To find a band gap of 4.4 eV, within 0.2 eV, among 11 crystals of four elements, I ran SCAN calculations in VASP for one candidate after another. The geometries used here come from an earlier relaxation with PBEsol. For guidance, the table gives the known mean atomic mass of every candidate.

| candidate | mean atomic mass (u) |
|---|---|
| SiGeN2O (Cc) | 29 |
| GaInAsP (Cm) | 73 |
| SiGeSn2O6 (R3) | 43 |
| LaTi2PbO6 (R32) | 54 |
| Ga2CdGeN4 (I-4) | 48 |
| HfTiPb2O6 (Pmm2) | 74 |
| HfNb2CN2 (I4/mmm) | 67 |
| SrC2S2N2 (C2/c) | 29 |
| SiGe2Sn3C2 (P3m1) | 69 |
| Ba2ZrSnS6 (P4/mmm) | 68 |
| KYTi2O6 (Amm2) | 32 |

Among crystals of four elements, a higher mean atomic mass has generally gone together with a smaller band gap in earlier results. The selection here is guided accordingly.

Starting with Ba2ZrSnS6, the result is 0.0 eV.

The value is too low. Moving to a lower mean atomic mass, the next candidate was SiGeN2O, with 29 u, and it gave 4.3 eV.

This is the crystal in question, and the search ends after two runs.